We sought the thickness of a film with (0001) faces at which Nb3Te4 (P6_3/m) had a density of states near the Fermi level of 0.946 states/eV per atom, within 0.020 states/eV per atom, and answered the question with PBEsol in Quantum ESPRESSO. Calculations could be performed at 3.6, 5.4, 7.2 and 9 Å, and at these settings alone.

A first run was made at 3.6 Å. It gave 0.567 states/eV per atom. The opening run sat at the limit of the available settings and fell short of the target. With every remaining setting lying on one side, 5.4 Å followed and gave 0.641 states/eV per atom. Since the last step had moved toward the target without reaching it, the search went on to 7.2 Å. This gave 0.655 states/eV per atom. The previous step had fallen short of the target while going in the right direction, so 9 Å was taken next. It gave 0.935 states/eV per atom. This lay within the tolerance of the target, and the search ended there after four runs.